Searching crystals that contain magnesium for a crystal with a target maximum zone-centre phonon frequency without LO shift

Among 16 crystals that contain magnesium, I searched for one whose maximum zone-centre phonon frequency without LO shift is 149.76 cm⁻¹ to within 20.00 cm⁻¹. Each candidate was calculated separately with r2SCAN in the unnamed code. For each candidate, the mean nearest-neighbour distance from earlier calculations is as follows.

| candidate | structure | mean nearest-neighbour distance (Å) |
|---|---|---|
| MgGeSb2 | I-42d | 2.6961 |
| MgZnCdTe3 | P3m1 | 2.7341 |
| Mg2AsN3 | Cmc2_1 | 1.8747 |
| MgCdO2 | I-42d | 2.0279 |
| MgZnHgO3 | P3m1 | 1.9943 |
| MgCd5Se6 | P3m1 | 2.6351 |
| MgF2 | rutile | 1.9803 |
| MgHgTe2 | P3m1 | 2.8151 |
| MgCd4Te3Se2 | R3m | 2.7065 |
| MgCd5Te6 | P3m1 | 2.8302 |
| Mg5Zn2O7 | C2/m | 2.0944 |
| Mg2AlCuSe4 | I-42m | 2.4503 |
| MgZnSn4O10 | Amm2 | 2.0093 |
| MgTe | rock salt | 2.9746 |
| MgGeAs2 | I-42d | 2.4822 |
| Mg2HgSeS2 | Cm | 2.4856 |

I guide the choice by a trend seen in earlier results for crystals that contain magnesium: those with a larger mean nearest-neighbour distance mostly have a lower maximum zone-centre phonon frequency without LO shift.

Starting candidate: Mg2AlCuSe4, result 349.13 cm⁻¹. The result is above the target. Next came MgHgTe2, with a larger mean nearest-neighbour distance of 2.8151 Å, which gave 241.11 cm⁻¹. Since the value exceeds the target, I took MgTe, whose mean nearest-neighbour distance is larger at 2.9746 Å. The result was 144.08 cm⁻¹. With this result inside the tolerance, I have found the crystal, after three runs.